PET-OMAD-S calculations in UPET are used to find the pressure that gives Ag2SnPbO4 (P-6m2) a mean nearest-neighbour distance of 2.1190 Å. A result within 0.0030 Å counts as a match. Runs are available only at 0, 3, 6, 9 and 12 GPa.

Starting at 0 GPa gives a value of 2.1751 Å.

So far the result is too high. Since pressure usually brings the atoms closer together, the search moves to 3 GPa. The value there is 2.1576 Å.

A straight line through the last two runs reaches the target at about 9.6 GPa. The nearest available setting is 9 GPa. It gives 2.1298 Å.

The last two points, joined by a straight line, meet the target at about 11.3 GPa. The closest setting on offer is 12 GPa. There the value is 2.1182 Å.

The search ends here, after four runs. The result is within the tolerance.